We searched 11 crystals that contain scandium for one with an elastic constant C11 of 364.1 GPa, within 10.0 GPa, calculating the elastic constant C11 of each candidate in turn with PET-OMAD-S in UPET 0.3.1. The formation energy of each candidate was already known from earlier calculations and is listed below.

```
candidate,formation energy (eV/atom)
NaScTeS (R3m),-1.4437
ScInN2 (P-3m1),-0.9548
ScP (rock salt),-1.5531
ScCu2 (I4/mmm),-0.2534
Sc6AlN7 (R-3m),-1.9700
Y2Sc2GaN5 (I4/mmm),-1.5415
YSc2AlN4 (R3m),-1.7536
Sc2AlGa2N5 (I-4m2),-1.1648
BaScAg2Sb4 (P4mm),-0.5226
La2Sc2Si3 (P-6m2),-0.3482
Sc3GaIn3N7 (R3m),-0.8272
```

Previous results for crystals that contain scandium pointed to a lower elastic constant C11 in those with a higher formation energy, and this served as the guide for the search.

First, Sc6AlN7 was calculated, giving an elastic constant C11 of 413.5 GPa. Since the value was too high, the next candidate had a higher formation energy. This was YSc2AlN4, with a formation energy of -1.7536 eV/atom, and it gave 373.7 GPa. This was the crystal in question, found after two runs.